## Strain along [001] under uniaxial stress required for a target mean nearest-neighbour distance in Al3InSb4 (Amm2)

Search over strain along [001] under uniaxial stress for Al3InSb4 (Amm2). Goal: mean nearest-neighbour distance 2.6782 Å ± 0.0005 Å. Each run uses PET-OMAD-S in UPET. The available settings are limited to -1, 0, +1 and +2 %.

The first run, at 0 %, gives 2.6811 Å. The result so far is too high, and stretching a crystal usually moves its atoms apart. This points to −1 %, which gives 2.6783 Å. The target is 2.6782 Å, and this result is within tolerance. The search ends after two runs.